To find a crystal with a minimum direct gap of 1.43 eV within 0.10 eV among 9 crystals of space group Pnma that contain nitrogen, candidates are calculated one after another with PBEsol in VASP. Values of the mean nearest-neighbour distance, known from earlier calculations, are given for each candidate in the table below.

\begin{tabular}{lr}
\hline
candidate & mean nearest-neighbour distance (Å) \\
\hline
CsSeCN & 1.832 \\
CaLiN & 2.183 \\
CsCSN & 1.785 \\
LiMgN & 2.102 \\
CsCNO & 1.678 \\
CsTeCN & 1.888 \\
Mg3AsN & 2.247 \\
Sr3AsN & 2.691 \\
Ca3AsN & 2.511 \\
\hline
\end{tabular}

Within crystals of space group Pnma that contain nitrogen, those with a larger mean nearest-neighbour distance have mostly shown a smaller minimum direct gap in earlier results, and the selection follows this rule. CsSeCN comes first and gives 3.74 eV. This is too high, so a crystal with a larger mean nearest-neighbour distance is next: Mg3AsN, with 2.247 Å. It gives 1.48 eV. This is the crystal that matches 1.43 eV, found after two runs.